At what biaxial strain in the (001) plane does the band gap of MgZn2CdS4 (I-42m) reach 3.06 eV within 0.01 eV? Runs with HSE06 in VASP settle this. Calculations are available only at 0, +0.75, +1.5 and +2.25 %, so the answer must be chosen from these settings.

Starting at +1.5 % gives 3.11 eV.

This is too high, and one run does not show which way to go, so a second run follows at +2.25 %. It gives 3.06 eV. With this result inside the tolerance, the search stops.